Here, 10 bismuth-doped crystals that contain phosphorus are candidates, and the task is to find one whose change in volume per atom is 1.299 %, within 0.100 %. Change in volume per atom is calculated for each in turn with r2SCAN in VASP.

The table below lists the distance to the site's neighbours of each candidate, taken from earlier calculations.

| candidate | crystal structure | defect | mean distance to neighbours (Å) |
|---|---|---|---|
| CdSnP2 | I-42d | Bi-doped, cell of 32 atoms | 2.6881 |
| K2BaMgP2O8 | P-3m1 | Bi-doped, cell of 42 atoms | 1.9689 |
| MgGeP2 | I-42d | Bi-doped, cell of 32 atoms | 2.6711 |
| B5Sb2AsP2 | R3m | Bi-doped, cell of 30 atoms | 2.2722 |
| NaSnP | P6_3mc | Bi-doped, cell of 24 atoms | 2.6756 |
| MgSnAsP | I2_12_12_1 | Bi-doped, cell of 32 atoms | 2.7450 |
| InP | rock salt | Bi-doped, cell of 32 atoms | 2.8181 |
| MoP | WC type | Bi-doped, cell of 36 atoms | 2.6706 |
| Mg2Si2AsP3 | C2 | Bi-doped, cell of 64 atoms | 2.6912 |
| ZnSnP2 | I-42d | Bi-doped, cell of 32 atoms | 2.6862 |

For bismuth-doped crystals that contain phosphorus, earlier results indicate that the change in volume per atom is mostly smaller where the distance to the site's neighbours is larger, which informs the choice of candidate. For the first candidate, Bi-doped InP, the result is 1.125 %. Bi-doped Mg2Si2AsP3 follows, as its distance to the site's neighbours of 2.6912 Å is smaller and the last result was too low. The result is 0.993 %. Against the rule of thumb, Bi-doped Mg2Si2AsP3 lies further from the target, which shows that distance to the site's neighbours alone does not decide. The search continues. Since the result is too low, Bi-doped MgGeP2 is chosen for its smaller distance to the site's neighbours (2.6711 Å). It gives 2.916 %. Since the result is too high, Bi-doped ZnSnP2 is chosen for its larger distance to the site's neighbours (2.6862 Å). It gives 1.295 %. Here the result falls within the tolerance, identifying this crystal as the one looked for.